# Biaxial strain in the (001) plane needed for a given density of WSiGe (I4mm)

This search looks for the biaxial strain in the (001) plane at which WSiGe (I4mm) has a density of 10.964 g/cm³, within 0.020 g/cm³. Each run uses PBE in the unnamed code. Runs are available only at -0.75, 0, +0.75 and +1.5 %.

Starting at 0 %, the calculation gives 10.833 g/cm³.

So far the result is too low. Because stretching a crystal usually lowers its density, the search moved to -0.75 %. That run gave 10.961 g/cm³. No further runs are needed. The tolerance is met.